## Searching crystals that contain zinc for a given formation energy

The formation energy is to be -1.2117 eV/atom, within 0.0700 eV/atom, for one of 9 crystals that contain zinc. Candidates are calculated singly with MACE-MPA-0, using MACE. From earlier calculations, the mean nearest-neighbour distances of the candidates are as follows.

| candidate | mean nearest-neighbour distance (Å) |
|---|---|
| MgZn3S4 (Pmm2) | 2.371 |
| Nb4ZnPbC2 (P-6m2) | 2.393 |
| ZnGe2SnO7 (C2) | 1.816 |
| ZnPb3Te4 (R-3m) | 3.151 |
| Mg4ZnO5 (R-3m) | 2.127 |
| MgZnCdHgSe4 (Pm) | 2.572 |
| ZnSiBiSb (I2_12_12_1) | 2.656 |
| ZnFe5 (Cmmm) | 2.484 |
| LiZn2Ag (Heusler) | 2.710 |

For crystals that contain zinc, earlier results show the formation energy is mostly higher where the mean nearest-neighbour distance is larger. That points the way.

We begin with ZnSiBiSb, which gives 0.1320 eV/atom.

Since the value exceeds the target, we choose a smaller mean nearest-neighbour distance: Mg4ZnO5 (2.127 Å), which gives -2.5539 eV/atom.

The linear estimate for the mean nearest-neighbour distance is about 2.391 Å. The nearest candidate left is Nb4ZnPbC2 (2.393 Å), giving -0.3407 eV/atom.

A linear estimate from the last two results gives a mean nearest-neighbour distance of roughly 2.288 Å. The closest remaining candidate is MgZn3S4, at 2.371 Å, which gives -0.9600 eV/atom.

After four runs, the search ends without a match. The results and the guiding rule place the wanted mean nearest-neighbour distance between 2.127 Å and 2.371 Å, but no remaining candidate lies within these bounds. Closest was MgZn3S4, with -0.9600 eV/atom.